This search asks at which pressure MgBe2N2 (P-3m1) reaches a minimum direct gap of 6.793 eV, within 0.010 eV. GPAW with HSE06@PBE supplies the values. PBEsol provides the relaxed crystal structures that these calculations start from. The available runs use 0, 1.5, 3 and 4.5 GPa, and nothing lies in between.

The search begins at 0 GPa, which gives 6.516 eV. The search starts at the end of the available range, but the value there is too low. As a result, every remaining candidate lies on one side, and 1.5 GPa comes next. It yields 6.611 eV. The last two runs, joined by a straight line, point to about 4.4 GPa. At 4.5 GPa, the nearest available setting, we find 6.796 eV. With this value inside the tolerance, no further run is needed.